Using optB86b-vdW in VASP 6.6.1, candidates from 9 films that contain arsenic are calculated one after another to find an electron affinity of 4.87 eV, within 0.02 eV. The crystal structures had been relaxed with PBEsol before these calculations.

For each candidate, the band gap is already known from earlier calculations:

```
candidate             crystal structure                     film  band gap (eV)
LiAsSe2(110)                       C2/m                   10.9 Å          0.523
Zn7Al7As2P5S7(11-20)                  –  13 Å, As at the surface          1.773
AlTlAsP(11-20)                     P3m1                    6.2 Å          0.474
GaInAsN(11-20)                     P3m1                    3.7 Å          1.712
Al6AsP4N(100)                         –    8 Å, N at the surface          1.333
Ga2AsN(11-20)                      P3m1                    7.1 Å          0.588
Al3AsP2(100)                          –   8 Å, As at the surface          1.306
AlInAs2(11-20)                      R3m                   12.5 Å          1.026
Al6SbAsP4(100)                        –   8 Å, Sb at the surface          1.194
```

In earlier results for films that contain arsenic, the electron affinity is mostly smaller where the band gap is larger. This is used to choose the next candidate.

Starting with Al3AsP2(100), the calculation gives 4.48 eV. This is too low, so a crystal with a smaller band gap is next: Ga2AsN(11-20), with 0.588 eV. It gives 4.50 eV. The value lies below the target, so the search turns to a smaller band gap and takes AlTlAsP(11-20), at 0.474 eV. This gives 4.86 eV. Its value matches the target of 4.87 eV within the tolerance, so the search ends here.